Suppose we need the volume per atom of Mn2SbAsO6 (R3m) to be 13.18 Å³, within 0.05 Å³. Calculations with PBE in VASP 6.6.1 tell us which biaxial strain in the (0001) plane achieves this. Calculations are available only at the following settings: -3, -1.5, 0, +1.5 and +3 %.

We begin at -3 % and obtain 12.71 Å³. The value so far is too low. Since stretching a crystal usually gives it more volume, the next setting to try is -1.5 %, which gives 12.95 Å³. A linear estimate from the last two points puts the target near -0.1 %, so we run at 0 %, the closest setting, and obtain 13.20 Å³. At 0 % we obtain 13.20 Å³, which meets the target. The search needed three runs.